Search over pressure for a target lattice parameter c of Al3BSb4 (Pmm2)

We search for the pressure that brings the lattice parameter c of Al3BSb4 (Pmm2) to 9.74 Å ± 0.01 Å, using CHGNet 0.3.0 in the chgnet package. The accessible settings are limited to 0, 1.5, 3 and 4.5 GPa.

A first calculation at 3 GPa returns 9.82 Å. With the value too high and only one point so far, the next calculation is placed at 0 GPa, which yields 9.58 Å.

A straight line through the two latest results crosses the target at roughly 2.0 GPa. With 1.5 GPa as the nearest available setting, the run gives 9.73 Å. The tolerance is met, and the search concludes.